Problem: which of the 9 crystals that contain titanium has a maximum zone-centre phonon frequency without LO shift of 649.54 cm⁻¹, to within 10.00 cm⁻¹? The maximum zone-centre phonon frequency without LO shift is calculated with PET-OMat-S in UPET, one candidate at a time. We begin with the bulk modulus of each candidate, known from earlier calculations.

```
candidate             bulk modulus (GPa)
TiTaPt2Si4 (P2/m)                  159.3
TiTaCoRu (Pmmm)                    206.8
TiTaCo12W2 (Amm2)                  224.1
Ti2NbMoSi8 (Pmm2)                  143.9
Hf2Ti5N7 (C2/m)                    255.3
ZrHf2TiN4 (P2/m)                   244.2
Zr2HfTiN4 (Pmm2)                   230.6
Ti6SeS5 (P-6m2)                    133.4
Ti2CrAl12Mo (P4/mmm)               109.3
```

In earlier results for crystals that contain titanium, the bulk modulus and maximum zone-centre phonon frequency without LO shift mostly rise together, a higher bulk modulus going with a higher maximum zone-centre phonon frequency without LO shift. This shapes the choice. We begin with Ti6SeS5, which gives 373.86 cm⁻¹. The value is too low. Moving to a higher bulk modulus, Zr2HfTiN4 (230.6 GPa) gives 652.07 cm⁻¹. The result agrees with the target of 649.54 cm⁻¹ within the tolerance, so this is the crystal sought.